## Determination of the biaxial strain in the (0001) plane at which ZnS (wurtzite) attains a specified volume per atom

At what biaxial strain in the (0001) plane does the volume per atom of ZnS (wurtzite) reach 20.11 Å³, within 0.03 Å³? Calculations with Stillinger-Weber in LAMMPS 22 Jul 2025 are used to answer this. The available runs are limited to the settings -2, -1, 0, +1 and +2 %.

Starting at 0 %, one obtains 19.75 Å³. It is known that stretching a crystal usually gives it more volume. With the current value too low, the appropriate next setting is therefore +1 %, giving 19.92 Å³. A linear estimate from the last two results places the target near +2.1 %. The closest setting that can be used is +2 %, which yields 20.10 Å³. This falls within the tolerance of the target, so the search ends.